We search 13 crystals of space group P6_3mc for a maximum zone-centre phonon frequency without LO shift of 794.8 cm⁻¹, within 20.0 cm⁻¹, calculating one candidate at a time with PET-OMat-S+D3(BJ) in UPET. The next table collects the bulk modulus for each candidate, as found in earlier calculations.

| candidate | bulk modulus (GPa) |
|---|---|
| ZnPbTe2 | 24.34 |
| TiSiC2 | 185.11 |
| Al3As2P | 77.82 |
| GaInSe2 | 29.92 |
| In2SbI | 17.02 |
| GeSeS | 38.49 |
| GaInS2 | 31.90 |
| TaGaC2 | 158.84 |
| NbInC2 | 143.15 |
| TaInC2 | 150.05 |
| Al2SeS | 32.85 |
| In3As2P | 55.54 |
| In2SeS | 32.11 |

Earlier results on crystals of space group P6_3mc point to a trend: where the bulk modulus is higher, the maximum zone-centre phonon frequency without LO shift is mostly higher. This trend guides the choice.

First we calculate In3As2P, which gives a maximum zone-centre phonon frequency without LO shift of 312.4 cm⁻¹.

Since the value lies below the target, we move to a higher bulk modulus and take TaGaC2, at 158.84 GPa. It yields 798.3 cm⁻¹.

This crystal meets the requirement, and we end the search.